Identifying one of the crystals of four elements with a specified formation energy

This entry records a search among 12 crystals of four elements for one with a formation energy of -1.48 eV/atom, to within 0.07 eV/atom. Candidates are calculated one after another using PBE in CP2K 2026.2. From previous calculations, the following values of the volume per atom are known for the candidates.

\begin{tabular}{lr}
\hline
candidate & volume per atom (Å³) \\
\hline
Al5GaAsP5 (Cm) & 21.370 \\
SrTi2PbO6 (Amm2) & 12.744 \\
NbPb2BiO6 (P4/mmm) & 15.898 \\
HfTiTa2N4 (P2/m) & 10.601 \\
Al2Ga3As3P2 (Imm2) & 22.593 \\
Sr2RuSnO6 (I4/m) & 13.460 \\
Ta2VCN2 (P3m1) & 10.351 \\
Na4WMoO8 (F-43m) & 14.120 \\
Ta2Nb3VC6 (C2/m) & 10.956 \\
CuSnTeSe (R3m) & 24.114 \\
Al2Au2TeSe3 (C2) & 26.391 \\
Si2GeSnO8 (Cmm2) & 9.624 \\
\hline
\end{tabular}

The choice is guided by a trend seen in earlier results for crystals of four elements: where the volume per atom is larger, the formation energy is mostly higher as well. Starting with SrTi2PbO6, the result was -2.73 eV/atom. The result falls short of the target. The next candidate is therefore Al5GaAsP5, whose volume per atom is larger at 21.370 Å³. Its result was -0.61 eV/atom. A linear estimate from the last two results placed the target at a volume per atom of about 17.830 Å³. The nearest candidate left was NbPb2BiO6 (15.898 Å³), which gave -1.42 eV/atom. This identifies the crystal in question, and no further candidates were examined.